Search over share of Zn replaced by Cd for a target transverse speed of sound in ZnS (zinc blende)

At which share of Zn replaced by Cd does the transverse speed of sound of ZnS (zinc blende) come to 2.868 km/s, within 0.050 km/s? Calculations with PBEsol in VASP 6.6.1 are used to answer this. Only the settings 0, 25, 50, 75 and 100 % were available for the runs.

The first run, at 75 %, gives 2.098 km/s.

Since the value is below the target and a single run gives no direction, a second run follows at 25 %, giving 2.512 km/s.

The direction was right, the distance not. At 0 %, further on, the result is 2.865 km/s.

Here the target of 2.868 km/s is met within the tolerance, after three runs in total.